Calculations with PBEsol in GPAW are carried out on 11 films with (110) faces that contain hydrogen, one at a time, to find one with an ionisation energy of 4.22 eV, within 0.07 eV. The band gap of each candidate is known from earlier calculations and is listed below.

| candidate | crystal structure | film | band gap (eV) |
|---|---|---|---|
| KHS(110) | P2_1/m | 9.5 Å | 3.2 |
| Rb4HCl3(110) | P4/mmm | 12.9 Å | 3.0 |
| NaHS(110) | P2_1/m | 8.7 Å | 3.1 |
| LiH(110) | rock salt | 18.3 Å | 2.7 |
| CaHF(110) | half-Heusler | 9.5 Å | 3.9 |
| H4BrN(110) | P-43m | 5.6 Å | 3.9 |
| LiAlH4(110) | P-43m | 8.5 Å | 3.5 |
| KH(110) | rock salt | 11.9 Å | 2.6 |
| LiTeH(110) | Pmc2_1 | 7.4 Å | 2.7 |
| Na4H3F(110) | P4/mmm | 9.5 Å | 3.4 |
| Cs2PtH6(110) | Fm-3m | 12.5 Å | 3.7 |

In earlier results for films with (110) faces that contain hydrogen, those with a larger band gap have mostly shown a higher ionisation energy. The search makes use of this relation when selecting candidates. The first calculation is carried out for NaHS(110) and yields an ionisation energy of 4.96 eV. The target has been exceeded, which calls for a smaller band gap. The next candidate is LiH(110), with 2.7 eV, and the result is 4.23 eV. This crystal meets the criterion, and no further candidates need to be examined.